Adjusting biaxial strain in its plane to reach a set electron affinity for BiSbSe3 (single layer)

Calculations with PBEsol in Quantum ESPRESSO are used to find the biaxial strain in its plane at which the electron affinity of BiSbSe3 (single layer) equals 5.356 eV to within 0.020 eV. Structures used here come from an earlier relaxation with PBE. Runs can only be made at the following settings: -1.2, 0, +1.2 and +2.4 %.

A first run at 0 % gives a value of 5.195 eV.
The result lies below the target. A second run at +2.4 % is made to find the direction and yields 5.508 eV.
Fitting a straight line to the last two results puts the target near +1.2 %. A run at +1.2 %, the nearest available setting, yields 5.355 eV.
This is within tolerance of the target, and the search ends.